Here is how I searched 8 crystals of four elements for an effective electron mass of 0.281 mₑ, within 0.020 mₑ. The runs used r2SCAN in VASP, one candidate at a time. These are the band gaps from earlier calculations, one per candidate.

| candidate | band gap (eV) |
|---|---|
| Cu2ZnSnS4 (I-4) | 0.51 |
| SrGaSiH (P3m1) | 0.69 |
| K2MgC2O6 (R-3m) | 4.79 |
| BaSr2Zr3O9 (P4/mmm) | 3.79 |
| Cd6TeSe4S (Cm) | 0.86 |
| Cs2CuBiBr6 (Fm-3m) | 0.87 |
| ZrSi4GeN8 (I-4) | 2.92 |
| GaAu2BiO4 (P-3m1) | 0.61 |

Earlier results for crystals of four elements show that those with a larger band gap mostly have a larger effective electron mass. I used that to pick the next candidate.

First up was ZrSi4GeN8. The result was 0.495 mₑ. The value was too high, so the next candidate needed a smaller band gap. Cs2CuBiBr6 has 0.87 eV. Its result was 0.291 mₑ. This one fits, so I stopped here.